**The Young's modulus of crystals that contain aluminium and selection of a candidate with the target value**

A crystal with a Young's modulus of 91 GPa, within 7 GPa, was searched for among 9 crystals that contain aluminium. To this end, the Young's modulus was computed with MACE, using MACE-MPA-0, for one candidate at a time. Values of the volume per atom are available from earlier calculations for all candidates and are collected in the following table.

```
candidate	volume per atom (Å³)
Ca3AlN3 (P4/mmm)	16.52
Al2CO (R3m)	11.64
Sc4Al3N7 (R3m)	10.23
Al2SbP (P-4m2)	24.75
LuAl3 (Cu3Au type)	18.47
TiAl3N4 (Pm)	11.04
AlGa2In3As6 (Cm)	26.61
Zn3Al2SnO8 (Cm)	11.13
AlRhIr (P3m1)	14.11
```

Candidates were selected with the help of earlier results for crystals that contain aluminium, which show that a larger volume per atom mostly coincides with a lower Young's modulus.

A value of 159 GPa was obtained for the first candidate, Zn3Al2SnO8. A crystal with a larger volume per atom was required, since the result was too high. For Ca3AlN3, with 16.52 Å³, the calculation yielded 103 GPa. A straight line through the last two results put the target at a volume per atom of about 17.68 Å³. Of the candidates left, LuAl3 came nearest, at 18.47 Å³, and gave 147 GPa. The result for LuAl3 moved away from the target, contrary to the rule of thumb, which indicates that the volume per atom is not the only factor. The search was nevertheless continued. Since the value exceeded the target, Al2SbP, with a larger volume per atom of 24.75 Å³, was calculated next, yielding 89 GPa. Since this result lies within the tolerance, the search was concluded with this crystal.